For Al5AsP4 (I-4), the aim is a density of 2.68 g/cm³, within 0.01 g/cm³, and the quantity to be varied is the biaxial strain in the (001) plane. The calculations were carried out at the PET-OMAD-S level in UPET. Calculations are, however, available only at -3, -2, -1 and 0 %, so the answer must be drawn from these settings alone.

Starting at 0 %, one obtains 2.65 g/cm³. Because stretching a crystal usually lowers its density, a value that is too low indicates which side of the range to explore. The next run, at -2 %, yields 2.70 g/cm³. On a linear estimate, the target should be met at approximately -1.2 %. The closest setting on offer is -1 %, and there the result is 2.68 g/cm³. This agrees with the target of 2.68 g/cm³ to within the tolerance, and the search ends after three runs.